The target for Sr2MgWO6 (I4/m) is a mean nearest-neighbour distance of 2.042 Å, within 0.003 Å. The setting to find is the pressure, and PET-MAD-S 1.6 calculations in UPET are used for it. Only a fixed set of settings can be run here: 0, 5, 10 and 20 GPa.

Run one is at 0 GPa and yields 2.072 Å. So far the result is too high. We know that pressure usually brings the atoms closer together. That points to 10 GPa, which gives 2.040 Å.

That matches 2.042 Å within the tolerance, so no more runs are needed. For exactly 2.042 Å, interpolation between the runs gives roughly 9.38 GPa.